# Screening crystals that contain aluminium by formation energy

Of 15 crystals that contain aluminium, one is sought whose formation energy is -1.321 eV/atom, within 0.100 eV/atom. Runs use PBEsol in Quantum ESPRESSO, one candidate after another.

The volume per atom of every candidate is already known from earlier calculations. The values are these.

| candidate | structure | volume per atom (Å³) |
|---|---|---|
| Al4Co | I4/m | 13.8 |
| AlGaInAs3 | Cm | 24.5 |
| MgHf2ZnAl8N12 | Cm | 11.4 |
| TiAl2Co | P4/mmm | 13.5 |
| Al4NiPt2Ru | Cmmm | 13.3 |
| LiAlS2 | R3m | 19.5 |
| LaYAl2O6 | R-3 | 10.5 |
| AlTlAsP | R3m | 24.9 |
| Sc4Al3GaO12 | R3 | 10.2 |
| Al2SiO5 | P-1 | 9.3 |
| AlB2PN2 | I-4m2 | 9.3 |
| AlIn3N4 | P6_3mc | 14.1 |
| AlGa2InO6 | P-3m1 | 10.7 |
| Al3GaP4 | Cm | 20.4 |
| AlGaB2P4 | P-42m | 15.6 |

Earlier results suggest a rule for crystals that contain aluminium. Those with a larger volume per atom mostly show a higher formation energy, and the next candidate is picked accordingly.

First candidate: LaYAl2O6. It gives -3.406 eV/atom. That is too low, so next comes a crystal with a larger volume per atom: LiAlS2, at 19.5 Å³. It gives -1.148 eV/atom. Above the target, so the search moves to a smaller volume per atom. AlGaB2P4, with 15.6 Å³, gives -0.229 eV/atom. For AlGaB2P4, the result moved away from the target rather than towards it. Volume per atom is therefore not the whole story. The search continues. Since the value is too high, AlGa2InO6 is chosen for its smaller volume per atom of 10.7 Å³. Its result is -2.060 eV/atom. A straight line through the two latest results meets the target at a volume per atom of about 12.7 Å³. Al4NiPt2Ru (13.3 Å³) is the nearest still untried, and it gives -0.829 eV/atom. A straight line through the last two results puts the target at a volume per atom of about 12.3 Å³. Of those left, MgHf2ZnAl8N12 comes nearest (11.4 Å³) and gives -1.371 eV/atom. This is the crystal in question, and the search ends.